For Li2SO4 (P2_1/c), the formation energy depends on the share of S replaced by Se. We look for the setting that gives -1.7501 eV/atom, within 0.0200 eV/atom, using PBEsol in the unnamed code. The choice is restricted. Runs are possible at 0, 25, 50, 75 and 100 %, and not at values in between.

At 0 %, the starting point, the value comes out as -1.9872 eV/atom.

The opening run, at one extreme of the settings, fell short of the target. Because of this, only settings on one side are left. We try 25 % next and obtain -1.8636 eV/atom.

A linear estimate from the last two runs puts the target at about 48 %. The closest setting we can use is 50 %, and it gives -1.7409 eV/atom.

The result lies within the tolerance, so no further runs are needed.